Target: a formation energy of -0.426 eV/atom for Sn4Se7S (C2), tolerance 0.007 eV/atom. Variable: share of Sn replaced by Si. Calculations: r2SCAN in the unnamed code. Only the settings 0, 25, 50, 75 and 100 % can be run.

Starting at 0 %, the calculation gives -0.392 eV/atom. The first run used an end setting of the range and the result was too high. Only settings on one side remain. The next run uses 25 %, which gives -0.428 eV/atom. The result meets the target of -0.426 eV/atom within tolerance. The search ends after two runs.